## Finding the biaxial strain in the (001) plane that gives ZrFe2Si2 (I4/mmm) a chosen density

This section determines the biaxial strain in the (001) plane that brings the density of ZrFe2Si2 (I4/mmm) to 6.516 g/cm³ within 0.010 g/cm³. The calculations use PBEsol in GPAW 26.7.0. We can run the calculation only at -2.4, -1.2, 0, +1.2 and +2.4 %.

We start the search at 0 %, which gives 6.371 g/cm³.
The value so far is too low. Since stretching a crystal usually lowers its density, the next run moves to −1.2 %, which gives 6.443 g/cm³.
A straight line through the two latest runs meets the target near −2.4 %. The closest setting on offer is −2.4 %. It returns 6.514 g/cm³.
Here the result reaches the target of 6.516 g/cm³ within the tolerance, and the search ends.